# Search among crystals of space group I-4 that contain phosphorus for a given formation energy

Target: a formation energy of -0.32 eV/atom ± 0.02 eV/atom. Candidates: 9 crystals of space group I-4 that contain phosphorus. Method: PBEsol, ABINIT, one candidate per run. Already available for all candidates is the mean atomic mass, tabulated below.

\begin{tabular}{lr}
\hline
candidate & mean atomic mass (u) \\
\hline
Ga5SbP4 & 59 \\
Al5SbP4 & 38 \\
AlPS4 & 31 \\
ScPO4 & 23 \\
Ga4InP5 & 55 \\
Ga5Sb4P & 87 \\
In5SbP4 & 82 \\
InPS4 & 46 \\
Li8PH2N & 9 \\
\hline
\end{tabular}

Among crystals of space group I-4 that contain phosphorus, earlier calculations indicate that a higher mean atomic mass usually goes with a higher formation energy, and the search is guided accordingly.

The calculation of Ga5Sb4P, as first candidate, yields -0.16 eV/atom.

Since the value lies above the target, In5SbP4 is chosen for its lower mean atomic mass of 82 u. Its result is -0.16 eV/atom.

This is too high, so a crystal with a lower mean atomic mass is taken next: Ga5SbP4, with 59 u. It gives -0.33 eV/atom.

The crystal sought has thus been found, and the search is complete.